In this example, the pressure is sought at which the minimum optical phonon frequency of Ca3PbO (Pm-3m) reaches 87 cm⁻¹, within 1 cm⁻¹. The question is answered by calculations with PBE in SIESTA. Runs are restricted to a fixed set of settings, namely 0, 1, 2 and 3 GPa.

A value of 97 cm⁻¹ is found in the first run, which is made at 2 GPa. Since the value is too high and the right direction is not yet known, a second run is made at 3 GPa. This gives 102 cm⁻¹. A straight line through the last two runs reaches the target at about 0.0 GPa. The nearest setting available is 0 GPa, where 87 cm⁻¹ is obtained. The result is close enough to the target, 87 cm⁻¹, and no further runs are needed. In total, three runs were made.

The table below summarises the runs described above, listed in the order in which they were performed.

```
pressure (GPa)  min. optical phonon at Γ (cm⁻¹)
2                                            97
3                                           102
0                                            87
```